At which biaxial strain in the (0001) plane does the volume per atom of GeBiSb3Te7 (P3m1) reach 32.6 Å³, within 0.1 Å³? I answer this with rev-vdW-DF2 calculations in VASP 6.6.1. The settings I can compute are limited to 0, +1, +2 and +3 %.

Starting at 0 %, I get 32.0 Å³. My current result is too low, and stretching a crystal usually gives it more volume. I therefore chose +1 % and obtained 32.3 Å³. A linear estimate from the two latest runs gives about +2.0 %. The closest setting I can use is +2 %. It gives 32.6 Å³. This result lies within the tolerance of the target, and I stop after three runs.